The band gap of films with (10-10) faces and the choice of a crystal

Calculations with PBE+D3 in SIESTA are used to find which of 8 films with (10-10) faces has a band gap of 0.41 eV, within 0.08 eV. They are made for one candidate at a time. Earlier calculations give the mean nearest-neighbour distance of every candidate. These values are collected in the following table.

| candidate | crystal structure | film | mean nearest-neighbour distance (Å) |
|---|---|---|---|
| Sn3N4(10-10) | P6_3/m | 7.6 Å | 2.061 |
| InN(10-10) | wurtzite | 9.2 Å | 2.132 |
| Zn3Te2S(10-10) | – | 11 Å, S at the surface | 2.478 |
| ZnTe(10-10) | – | 11 Å, Te at the surface | 2.620 |
| InCuO2(10-10) | R-3m | 3.8 Å | 1.890 |
| ZnO(10-10) | wurtzite | 8.4 Å | 1.933 |
| CuI(10-10) | wurtzite | 3.7 Å | 2.574 |
| Zn3Te2Se(10-10) | – | 11 Å, Se at the surface | 2.536 |

In earlier results for films with (10-10) faces, the crystals whose mean nearest-neighbour distance is larger mostly have a band gap that is larger. This trend guides the choice. We begin with InCuO2(10-10) and obtain 0.00 eV. This is too low, so the next candidate should have a larger mean nearest-neighbour distance: Sn3N4(10-10), with a mean nearest-neighbour distance of 2.061 Å. It gives 0.00 eV. To bring the value up, we move to a larger mean nearest-neighbour distance and take InN(10-10), at 2.132 Å. The calculation gives 0.47 eV. The result meets the target of 0.41 eV within the tolerance, and this crystal is the one sought.